Search among crystals that contain tellurium for a chosen minimum direct gap

Question: which of 10 crystals that contain tellurium has a minimum direct gap of 0.497 eV, within 0.060 eV? Method: r2SCAN+D3(BJ) in GPAW 26.7.0, one candidate per run. Earlier calculations give the formation energy of each candidate. They are listed below.

| candidate | structure | formation energy (eV/atom) |
|---|---|---|
| Bi5SbTe5Se4 | P3m1 | -0.3012 |
| GaIn3TeSe3 | Pm | -0.5866 |
| Ga4TeSeS2 | Cm | -0.6530 |
| W2Mo2TeSe7 | Pm | -0.6275 |
| Al2TeSe | P3m1 | -0.5910 |
| Ga2In4TeSe5 | Cm | -0.6053 |
| Al2TeSe | R3m | -0.5909 |
| Bi2Sb4Te8Se | Cm | -0.1858 |
| Sb4Te4SeS | Cm | -0.1618 |
| BiSbTe2Se | Pm | -0.2453 |

Among crystals that contain tellurium, those with a higher formation energy mostly have a smaller minimum direct gap. The search uses this as a guide.

The first run is for Ga2In4TeSe5. Its minimum direct gap is 0.731 eV.

This is too high. A crystal with a higher formation energy is next: GaIn3TeSe3, with -0.5866 eV/atom. It gives 0.673 eV.

The result is above the target. The next candidate should have a higher formation energy. Bi5SbTe5Se4, at -0.3012 eV/atom, gives 0.550 eV.

This crystal is the one sought. The search ends.